**Finding the pressure that gives CaSe (rock salt) the wanted minimum direct gap**

We want the pressure that brings the minimum direct gap of CaSe (rock salt) to 3.31 eV, allowing 0.01 eV either way. Calculations with r2SCAN in VASP settle this. The settings we can compute are limited to 0, 1.5, 3 and 6 GPa.

At 0 GPa, the first run gives 3.47 eV. A first run at the outermost setting gave a value that was too high. The only way to go from there is toward the other end, so we tried 3 GPa next and got 3.39 eV. Following a straight line through the last two runs, the target falls at about 6.0 GPa. So the next run is at 6 GPa, the nearest available setting, giving 3.31 eV. That is inside the tolerance for a target of 3.31 eV, so we stop after three runs.